Calculations with MACE, using MACE-MPA-0, are employed to determine the strain along [010] under uniaxial stress at which the uniaxial stress of TiPt3Si3Ge (Pm) equals 1.413 GPa to within 0.100 GPa. Calculations are, however, available only at -2, -1, +1 and +2 %, so the answer must be drawn from these settings alone.

We begin at +1 %, which gives 0.694 GPa. +2 % is the setting taken next. The reasoning is straightforward: the value is at present too low, and more stretching needs more tensile stress. At +2 % the calculation gives 1.391 GPa. As this is within the tolerance of the target, the search is complete, having required two runs in all.